**Finding the biaxial strain in the (001) plane that gives W2MoSi6 (C222) the wanted volume per atom**

We seek the biaxial strain in the (001) plane at which W2MoSi6 (C222) attains a volume per atom of 13.36 Å³ to within 0.02 Å³, determining it through rev-vdW-DF2 calculations in VASP 6.6.1. It should be kept in mind that the available settings are limited to -1, -0.5, 0, +0.5 and +1 %.

The search begins at 0 %, where the result is 13.54 Å³. The result so far was too high, and since stretching a crystal usually gives it more volume, the next run used −1 %, which gave 13.36 Å³. The result is therefore close enough to the target, and the search concluded after two runs.